We want the mean nearest-neighbour distance of TiTaSiGe (Pmmm) to be 2.5980 Å, within 0.0006 Å. The question is which strain along [100] under uniaxial stress gives this. Calculations with PBE in GPAW 26.7.0 answer it. Calculations are available only at -2, -1, 0, +1 and +2 %.

The first run is at 0 %. It gives 2.6033 Å. The value so far is too high. We know that stretching a crystal usually moves its atoms apart. So the next setting is -1 %, on the side this points to. It gives 2.5992 Å.

We moved in the right direction but fell short. We go on to -2 %. The result is 2.5963 Å. Compare the neighbouring settings -2 % and -1 %. One result lies above 2.5980 Å and one below. Neither is within the tolerance, so no setting fits. The nearer result belongs to -1 %: 2.5992 Å. A straight line between them meets the target at about -1.4 %.